The biaxial strain in the (0001) plane is sought at which the density of HgZnTe2 (R3m) comes to 6.367 g/cm³ (tolerance 0.010 g/cm³). Method: rev-vdW-DF2 in CP2K. Only the settings 0, +1, +2 and +3 % are available for runs.

A first run at 0 % yields 6.533 g/cm³.

So far the value is too high, and stretching a crystal usually lowers its density. This points to +2 %, giving 6.364 g/cm³. The result is close enough to 6.367 g/cm³, so the search is complete after two runs.